### Selecting among crystals of space group P6/mmm by shear modulus

Among 12 crystals of space group P6/mmm, one with a shear modulus of 200.0 GPa, within 8.0 GPa, is wanted. Calculations with PET-OMAD-S in UPET treat one candidate at a time.

The volume per atom of each candidate has been calculated before. The table that follows reports these results.

```
candidate  volume per atom (Å³)
ZrB2                      10.08
CdCu5                     13.53
CaCu5                     14.48
NbB2                       9.11
ScNbB4                     9.35
NaHg2                     23.25
HfTi3B8                    8.76
Sn                        26.75
TaB2                       9.03
NaSb3O9                   14.43
YCo3B2                    10.51
VB2                        7.66
```

Among crystals of space group P6/mmm, a larger volume per atom has in earlier results mostly gone together with a lower shear modulus. The search draws on this tendency.

The first candidate is NaHg2. Its shear modulus comes out as 11.9 GPa.

The result falls short of the target. We therefore turn to ZrB2, whose volume per atom of 10.08 Å³ is smaller. Its value is 201.2 GPa.

This value is close enough to the target of 200.0 GPa. The search among the crystals ends here.